Using r2SCAN in VASP, we search for the biaxial strain in the (001) plane at which the mean nearest-neighbour distance of NiAuSn8 (C222) lies within 0.0010 Å of 2.7046 Å. The setting cannot be varied freely here, because results can be obtained at -3, -2, -1 and 0 % and at no other values.

Our first run is made at 0 %, and it gives 2.7284 Å.

So far the value is too high. Since stretching a crystal usually moves its atoms apart, the next setting should lie on the side that corrects this, and we therefore try −1 %, which gives 2.7199 Å.

The straight line through the two latest runs meets the target at about −2.8 %. Taking the nearest available setting, −3 %, we find 2.7043 Å.

The result lies within the tolerance, and the search for 2.7046 Å is complete after three runs.